The aim is to set the biaxial strain in the (001) plane so that Na3SbSe4 (I-43m) reaches a density of 3.99 g/cm³, to within 0.01 g/cm³. Calculations with PBE in the unnamed plane-wave code are used for this. Only a fixed set of settings is allowed: -2.4, -1.2, 0, +1.2 and +2.4 %.

To begin, we take 0 %. This yields 3.88 g/cm³. The current value is too low. It is known that stretching a crystal usually lowers its density. This points towards -2.4 %, which gives 3.98 g/cm³. The target is met at -2.4 %, with 3.98 g/cm³. In total we needed two runs.